Calculations with r2SCAN in VASP are used to track down the pressure at which the volume per atom of BaAgBi (P6_3/mmc) comes to 33.03 Å³, allowing a margin of 0.06 Å³. Because runs can only be performed at 0, 0.5, 1 and 1.5 GPa, the question comes down to choosing among these settings.

Starting at 1.5 GPa, the calculation returns 32.19 Å³. It is known that pressure lowers the volume per atom. Since the value found so far is too low, the search shifts accordingly to 1 GPa, where the result is 32.58 Å³. Fitting a straight line to the last two points puts the target near 0.42 GPa. At 0.5 GPa, the nearest setting available, the result is 33.00 Å³. That is within the tolerance, so the search ends there, after three runs.